### Finding the right strain along [001] under uniaxial stress for a chosen mean nearest-neighbour distance in Si8GeC7 (Pm)

The question here is which strain along [001] under uniaxial stress brings the mean nearest-neighbour distance of Si8GeC7 (Pm) to 1.8898 Å, within 0.0020 Å. We answer it with r2SCAN calculations in VASP. The possible settings are -2.4, -1.2, 0, +1.2 and +2.4 %. Runs at other values are not an option.

The first run, at −1.2 %, gives 1.8996 Å. With the current value too high, we can use a simple physical fact. Stretching a crystal usually moves its atoms apart. Following this, the search moves to −2.4 % and obtains 1.8899 Å. That is close enough, and the search ends.